## Target density for MgZn2O3 (Cm): scan of biaxial strain in the (001) plane

The density of MgZn2O3 (Cm) is to reach 4.986 g/cm³ within 0.007 g/cm³. The biaxial strain in the (001) plane needed is found by calculations with LDA in VASP 6.6.1. Runs are possible only at -1.6, -0.8, 0, +0.8 and +1.6 %.

At 0 % the value is 4.906 g/cm³. Current value: too low. Because stretching a crystal usually lowers its density, the search moves to -1.6 % and obtains 4.981 g/cm³. That matches 4.986 g/cm³ within tolerance, and the search stops here, after two runs.